Finding the biaxial strain in the (001) plane that gives MnCdSe2 (Cm) the desired in-plane stress

This section follows a search for the biaxial strain in the (001) plane that brings the in-plane stress of MnCdSe2 (Cm) to 1.2 GPa, with a tolerance of 0.1 GPa, based on PET-OMat-S runs in UPET. Runs are available at -1.6, -0.8, +0.8 and +1.6 % and at no other settings, which means the setting in question can only be one of these.

The initial run is made at +0.8 % and gives 0.6 GPa.
It is known that more stretching needs more tensile stress. With the current value too low, this pointed the search toward +1.6 %, and the run there gave 1.2 GPa.
Since the value is within the tolerance, the search ends at this run, having used two runs in total.